Finding the biaxial strain in the (110) plane that gives TiCo2Ir (P4/mmm) a chosen volume per atom

This section describes a search for the biaxial strain in the (110) plane that brings the volume per atom of TiCo2Ir (P4/mmm) to 12.236 Å³, within a tolerance of 0.020 Å³. All runs used PBEsol in Quantum ESPRESSO. Only the settings -1, -0.5, 0, +0.5 and +1 % are accessible in these calculations.

We started at 0 %, which gives 12.055 Å³. At this point the value is too low. It is known that stretching a crystal usually gives it more volume. Following this, we chose +0.5 %, which gives 12.137 Å³. The linear estimate based on the last two runs is about +1.10 %. At +1 %, the nearest setting available, the result is 12.223 Å³. With this, the target of 12.236 Å³ is met within the tolerance, and the search is finished after three runs.